We want to find, among 12 crystals of space group Cm, one with a Debye temperature of 177.88 K give or take 5.00 K. Each candidate is calculated in turn using LAMMPS with Stillinger-Weber. We already have the mean atomic mass of all candidates. Here it is:

| candidate | mean atomic mass (u) |
|---|---|
| Cd3HgTeSe2S | 106.9 |
| Zn3Cd5S8 | 63.4 |
| Zn6Se5S | 68.3 |
| Cd7Te5SeS | 109.7 |
| Hg7Te5S2 | 150.4 |
| Zn3HgTeSe3 | 95.2 |
| ZnCd4Se4S | 86.3 |
| Zn4Te3S | 84.5 |
| ZnCd3HgTe5 | 124.1 |
| ZnCdTe2 | 108.2 |
| ZnHg3Te4 | 147.2 |
| ZnHg3Se2S2 | 111.2 |

The search draws on a trend seen in earlier results for crystals of space group Cm: a higher mean atomic mass mostly comes with a lower Debye temperature. Our first calculation is for Cd3HgTeSe2S, with a result of 223.57 K. Above target. Going to a higher mean atomic mass, we calculate ZnCd3HgTe5 (124.1 u) and get 180.12 K. Since the value is within the tolerance, this is the crystal the search was meant to find.